# Adjusting biaxial strain in the (100) plane to reach a set band gap for PbTiO3 (P4mm)

Task: find the biaxial strain in the (100) plane at which the band gap of PbTiO3 (P4mm) reaches 1.959 eV, within 0.004 eV. Calculations use PW91 in GPAW. All structures were first relaxed with PBE and then used as input. The available settings are limited to -1.2, 0, +1.2 and +2.4 %, and no runs are possible in between.

Starting at −1.2 %, the result is 1.902 eV. Setting +1.2 % was chosen next. The first run, at the end of the available range, had given a value below the target, which leaves only settings on one side. The run with +1.2 % gives 1.958 eV. That meets the target of 1.959 eV within the set tolerance, so no further runs are needed.